I looked among 14 crystals that contain magnesium for an effective electron mass of 0.18 mₑ, within 0.01 mₑ. The effective electron mass was calculated for one candidate after another, with PBEsol in the unnamed plane-wave code.

Values of the minimum direct gap from earlier calculations are available for all candidates. They are listed here.

```
candidate     structure  minimum direct gap (eV)
MgCu2SiSe2S2       Fmm2                    1.205
MgCd4Te5            R3m                    0.862
MgGeAsN            P3m1                    0.989
MgCdO2             R-3m                    1.844
Mg2SiGeN4           I-4                    3.477
MgSnO3              R-3                    2.943
MgZn3Te2Se2        P3m1                    0.405
MgZnGe2O6            R3                    3.087
MgSiN2           Pna2_1                    4.464
Mg2Zn2CdO5         Imm2                    0.855
Mg2GaAgSe4        I-42m                    1.329
MgZn4O5             R3m                    0.906
Mg4As2Te          P-6m2                    0.877
Mg5Sn2O7           C2/m                    1.337
```

For crystals that contain magnesium, earlier results indicate that a larger minimum direct gap mostly goes with a larger effective electron mass, and I chose the candidates with this in mind.

For the first candidate, MgCd4Te5, the effective electron mass is 0.08 mₑ. The result lies below the target, so the next candidate was MgCdO2, with a larger minimum direct gap of 1.844 eV. Its result is 0.22 mₑ. A straight line through the last two results puts the target at a minimum direct gap of about 1.563 eV. Of the remaining candidates, Mg5Sn2O7 comes nearest, at 1.337 eV. It gives 0.39 mₑ. The result for Mg5Sn2O7 moved away from the target, against the rule of thumb, so the minimum direct gap is not all that counts. I continue the search. Since the result is too high, the next candidate has a smaller minimum direct gap. I chose Mg4As2Te (0.877 eV), which gives 0.12 mₑ. A straight line through the last two results puts the target at a minimum direct gap of about 0.979 eV. Of the remaining candidates, MgGeAsN comes closest (0.989 eV), and it gives 0.28 mₑ. That is too high, so I turned next to a crystal with a smaller minimum direct gap: MgZn4O5, whose minimum direct gap is 0.906 eV. It gives 0.17 mₑ. This is the crystal sought, with a value that matches 0.18 mₑ within the tolerance.